# The shear strain between [001] and [110] needed for a given minimum direct gap of SrS (rock salt)

Calculations with GLLB-SC in GPAW 26.7.0 are used to find at which shear strain between [001] and [110] the minimum direct gap of SrS (rock salt) equals 5.127 eV, within 0.007 eV. The calculations start from structures that had already been relaxed with PBEsol. Calculations are available only at 0, +1.5, +3 and +4.5 %.

A first run at 0 % yields 5.266 eV. The search began at the end of the range of settings, where the result came out too high. This leaves settings on one side only. With +3 % the calculation gives 5.175 eV.

A linear estimate from the two latest runs gives about +4.6 %. Running at +4.5 %, the closest available setting, yields 5.127 eV. The target is reached within the tolerance, and the search finishes here.